### The thickness of a film with (010) faces needed for a target mean nearest-neighbour distance in NiCu2Pt (Cm)

The question for this entry: at which thickness of a film with (010) faces does the mean nearest-neighbour distance of NiCu2Pt (Cm) reach 2.477 Å, within 0.001 Å? We answer it with PET-OMat-S calculations in UPET 0.3.1. Calculations can be done at 4, 5.3, 6.6 and 7.9 Å, and at no other setting.

Starting point: 6.6 Å, which gives 2.496 Å. Above target. To learn which way the value moves, we run at 7.9 Å as well and obtain 2.505 Å. The value moved away from the target, so we switch sides and run at 4 Å. The result is 2.477 Å. This is close enough to the target of 2.477 Å, and the search stops after three runs.

All runs from the steps above are gathered here in order of execution.

```
thickness (Å)  mean nearest-neighbour distance (Å)
6.6                                          2.496
7.9                                          2.505
4                                            2.477
```